**Finding the pressure that gives TiNbC2 (P4/mmm) a set lattice parameter a**

We want the pressure at which the lattice parameter a of TiNbC2 (P4/mmm) reaches 3.1339 Å, within 0.0008 Å. revPBE calculations in GPAW 26.7.0 answer this. Only a fixed set of settings is available: 0, 1.5, 3 and 4.5 GPa.

The first run, at 4.5 GPa, gives 3.1175 Å. Our current result is too low. Because pressure usually shortens the lattice parameters, we choose 3 GPa next. That run gives 3.1229 Å. We draw a straight line through the last two results. It hits the target near -0.1 GPa. We run at 0 GPa, the closest setting, and get 3.1343 Å. The result is within the tolerance, so no further run is needed.